### What pressure brings Ca2ZnCl2O2 (I4/mmm) to the wanted lattice parameter c

The task is to find the pressure at which Ca2ZnCl2O2 (I4/mmm) has a lattice parameter c of 13.721 Å, to within 0.060 Å. The lattice parameter c is calculated with r2SCAN in VASP 6.6.1. Only the settings 0, 5, 10 and 15 GPa are available for the runs, so the answer has to be one of these.

The first run, at 0 GPa, gives 14.629 Å. The value so far is too high. Since pressure usually shortens the lattice parameters, the next setting to try is 10 GPa, which gives 13.760 Å. This meets the target of 13.721 Å within the tolerance, and the search ends.